### Looking through crystals that contain phosphorus for a wanted electronic permittivity

Search over 13 crystals that contain phosphorus for an electronic permittivity of 3.8, to within 0.3. Calculations: PBE in VASP 6.6.1, one crystal at a time. Previously calculated minimum direct gap per candidate:

```
candidate,minimum direct gap (eV)
Cd2P3Cl (C2/c),1.6
ScPO4 (I-4),5.2
Li3PO4 (Pmn2_1),6.0
LiBeP (P4/nmm),1.6
SiP2O7 (P6_3/m),5.8
Mg4PBr5 (P-62m),2.1
Al2Ga3InP6 (Pm),1.5
Al3InAs2P2 (Pmm2),1.3
Al4As3P (P-43m),1.4
Ca2PI (R-3m),1.9
Al5GaAs4P2 (Cm),1.7
Al3Ga2InP6 (P31m),1.6
Li4PH (I4_1/a),1.7
```

Within crystals that contain phosphorus, earlier results suggest that a larger minimum direct gap mostly means a lower electronic permittivity. Candidates picked with that in mind.

1. Run 1: Al4As3P, with an electronic permittivity of 9.2.
2. Too high, so next a crystal with a larger minimum direct gap: ScPO4 (minimum direct gap 5.2 eV), which gives 2.3.
3. The value is too low, so the next pick has a smaller minimum direct gap. Ca2PI, with 1.9 eV, gives 5.9.
4. That is above the target. Moved to a larger minimum direct gap with Mg4PBr5, at 2.1 eV. Result: 3.8.

Match found: this is the crystal that was looked for. Search closed.